# Screening crystals of two elements by degree of spin polarisation near the Fermi level

In this exercise, the degree of spin polarisation near the Fermi level of 11 crystals of two elements is calculated one candidate at a time, using optB88-vdW in SIESTA 5.4.2, until one comes within 3 % of 49 %. The mean atomic mass needs no calculation, as it is known for all candidates. It is shown in the table below.

| candidate | structure | mean atomic mass (u) |
|---|---|---|
| NiPt3 | Cu3Au type | 161.0 |
| FeGe | P6/mmm | 64.2 |
| CuCl2 | R-3m | 44.8 |
| CrTe2 | P-3m1 | 102.4 |
| FeCo3 | Cu3Au type | 58.2 |
| FePt3 | Cu3Au type | 160.3 |
| TiCl3 | R-3 | 38.6 |
| MnAu2 | I4/mmm | 149.6 |
| FePt | P4/mmm | 125.5 |
| FePd3 | Cu3Au type | 93.8 |
| FeRu | Fd-3m | 78.5 |

Among crystals of two elements, a higher mean atomic mass has mostly gone with a lower degree of spin polarisation near the Fermi level in earlier results. This helps us decide which candidate to try.

We start with CuCl2. Its degree of spin polarisation near the Fermi level is calculated to be 86 %.

The value lies above the target, and the next choice is therefore CrTe2, with a higher mean atomic mass of 102.4 u. Its result is 42 %.

The last two results, joined by a straight line, point to a mean atomic mass near 93.2 u. We therefore try FePd3 (93.8 u), the nearest remaining candidate, and obtain 53 %.

Over three runs, no crystal matched. Taking the results and the search rule together, the mean atomic mass of the crystal sought ought to lie between 93.8 u and 102.4 u. No candidate left untried has a value in that range, so the search ends here. The best result was 53 %, for FePd3.